Among 12 crystals that contain lanthanum, we look for one with a minimum direct gap of 2.80 eV, to within 0.09 eV. Each candidate is calculated in turn with PBE, using Quantum ESPRESSO. The structures used here were not relaxed with the same method. They had been relaxed earlier with r2SCAN. The following table shows the mean atomic mass, which is known for every candidate.

```
candidate    structure  mean atomic mass (u)
KLaSn2O6         Fm-3m                    51
La2ScAlO6       P4/mmm                    45
LaHO2           P2_1/m                    43
LaAl2Bi5O12         Cm                    71
LaCuSe2           R-3m                    90
NaLaO2            R-3m                    48
LaNbPb2O6         Pmm2                    74
LaAlO3          I4/mcm                    43
LaY5Al2O12          Cm                    41
LaTaO4            P2/c                    64
NaLaZr2O6        Fm-3m                    44
KLaSn2O6        P4/mmm                    51
```

In earlier results for crystals that contain lanthanum, the mean atomic mass and the minimum direct gap mostly move in opposite directions: a higher mean atomic mass tends to come with a smaller minimum direct gap. This informs which candidate we take.

For LaCuSe2, the first candidate, the minimum direct gap is 2.21 eV.

Too low. The next candidate, LaNbPb2O6, has a lower mean atomic mass of 74 u and gives 2.09 eV.

LaNbPb2O6 did not behave as the rule of thumb predicts, since its result moved away from the target. So the mean atomic mass is not everything, and we continue. Since the value is too low, we pick a candidate with a lower mean atomic mass. That is LaTaO4, at 64 u, which yields 4.23 eV.

If we draw a straight line through the last two results, the target falls at a mean atomic mass of roughly 71 u. The closest candidate left is LaAl2Bi5O12, at 71 u, which yields 2.81 eV.

That matches the target of 2.80 eV, so this crystal is the one sought.